The question is which share of Te replaced by S gives ZrSnTe4 (single layer) a density of states near the Fermi level of 0.177 states/eV per atom, with a tolerance of 0.010 states/eV per atom. Runs with LDA in SIESTA 5.4.2 settle it. The setting must come from the list 0, 25, 50 and 75 %, as these are the only values at which a run is possible.

We start the search at 50 %, which gives 0.267 states/eV per atom.

The value exceeds the target, and one point alone gives no direction. We therefore run at 75 % and find 0.183 states/eV per atom.

Here the result reaches the target of 0.177 states/eV per atom within the tolerance, and the search ends.